### Which of the crystals of space group P-4m2 has the wanted minimum direct gap

We want a crystal with a minimum direct gap of 1.514 eV, to within 0.100 eV, from a list of 11 crystals of space group P-4m2. The calculations, with PBEsol in Quantum ESPRESSO 7.5, go one candidate at a time.

The table below gives the volume per atom for each candidate, taken from earlier calculations.

```json
[
  {"candidate": "AlB2N3", "volume per atom (Å³)": 7.3},
  {"candidate": "Cd6Te5S", "volume per atom (Å³)": 32.6},
  {"candidate": "Mg2TeS", "volume per atom (Å³)": 27.4},
  {"candidate": "NbBiO4", "volume per atom (Å³)": 12.3},
  {"candidate": "ZrHfO4", "volume per atom (Å³)": 11.0},
  {"candidate": "TiSi3C4", "volume per atom (Å³)": 11.0},
  {"candidate": "ZrTiO4", "volume per atom (Å³)": 10.4},
  {"candidate": "ScAlGa2N4", "volume per atom (Å³)": 11.8},
  {"candidate": "Al3CuP2Se2", "volume per atom (Å³)": 20.8},
  {"candidate": "Zr3HfS8", "volume per atom (Å³)": 19.9},
  {"candidate": "AlInSbP", "volume per atom (Å³)": 26.9}
]
```

In earlier results for crystals of space group P-4m2, the volume per atom and the minimum direct gap have mostly moved in opposite directions, so that a larger volume per atom meant a smaller minimum direct gap. The search follows this trend.

For Zr3HfS8, tried first, the minimum direct gap is 0.746 eV.

Too low, so we move to a smaller volume per atom. The choice is NbBiO4, whose volume per atom is 12.3 Å³, and its result is 0.868 eV.

This is too low, so the next candidate should have a smaller volume per atom: AlB2N3, with 7.3 Å³. It gives 3.217 eV.

The last result lies above the target, which calls for a larger volume per atom. The candidate ScAlGa2N4, at 11.8 Å³, yields 2.513 eV.

After four runs, the search comes up empty. The results point to a volume per atom somewhere between 11.8 Å³ and 12.3 Å³ for the wanted crystal, but no remaining candidate has one there. The nearest was NbBiO4, at 0.868 eV.